We want to find the share of Ru replaced by Fe at which the lattice parameter c of CoNiRu2 (Pmmm) reaches 5.1134 Å, within 0.0030 Å. To answer this, we run PBEsol calculations in the unnamed code. Only the following settings can be computed: 0, 6.25, 12.5 and 25 %.

We start with 25 % and obtain 5.0601 Å. Since the first run sat at an extreme setting and gave too low a value, only one direction is left to search. The next run used 6.25 %. It gave 5.1139 Å. This value is close enough to the target, so the search is finished.